### Finding the share of N replaced by O that gives VN (NiAs type) a chosen lattice parameter c

Suppose we need the lattice parameter c of VN (NiAs type) to be 5.1691 Å, within 0.0010 Å. We find the share of N replaced by O that achieves this by calculating with GFN1-xTB in tblite at one setting after another. Runs were not possible at arbitrary settings. We could use 0, 5.56, 12.5 and 25 % and no others.

The first run, at 5.56 %, gives 5.1566 Å. The value is below the target. With only one point we cannot yet say in which direction to move, so we try 25 % next and get 5.1688 Å. The value is within the tolerance, which completes the search after two runs.